From a set of 11 crystals of three elements, a crystal with a formation energy of -1.0784 eV/atom, allowing a deviation of 0.1000 eV/atom, is to be found. Each candidate is calculated individually in VASP 6.6.1 at the HSE06 level.

Earlier calculations provide the mean nearest-neighbour distance for each candidate. These values are collected below.

| candidate | structure | mean nearest-neighbour distance (Å) |
|---|---|---|
| AlAgTe2 | P3m1 | 2.7583 |
| Ti3SiO8 | P3m1 | 1.7175 |
| AgGaS2 | I-42d | 2.3585 |
| ZnBeSe2 | Pmc2_1 | 2.2903 |
| CaSi2O5 | C2/c | 1.7303 |
| NbAlO4 | P2_12_12 | 1.9122 |
| HfSiS4 | I4_1/amd | 2.1983 |
| Mg2AsP7 | P1 | 2.2736 |
| GeSnO3 | cubic perovskite | 2.1675 |
| MgHgS2 | I-42d | 2.4782 |
| Zn3SnO | Pm-3m | 2.3293 |

For crystals of three elements, it is known from earlier results that a larger mean nearest-neighbour distance is mostly accompanied by a higher formation energy. This trend is used to select the next candidate. As the first candidate, ZnBeSe2 is calculated, and its formation energy comes out as -0.8792 eV/atom. A smaller mean nearest-neighbour distance is sought in the next candidate because the last result lies above the target. This leads to HfSiS4, with 2.1983 Å, which gives -1.1023 eV/atom. This is within the tolerance around the target of -1.0784 eV/atom, so this crystal is the one sought. The search is ended after two runs.